Our task is to locate the share of S replaced by Se that brings the band gap of Cd2TeS (P3m1) to 0.683 eV, within 0.010 eV, by means of LAK calculations in VASP 6.6.1. The crystal structures used here had previously been relaxed with PBEsol. The admissible settings for a run are 0, 33.3, 66.7 and 100 %. No other values can be treated.

At 33.3 %, the initial run gives 0.779 eV.

This value is too high. One run alone cannot show which way to go, so we next calculate at 100 %, with the result 0.940 eV.

The value has moved the wrong way, so the next setting, 0 %, lies on the other side. It gives 0.681 eV.

This agrees with the target within the tolerance, and the search concludes.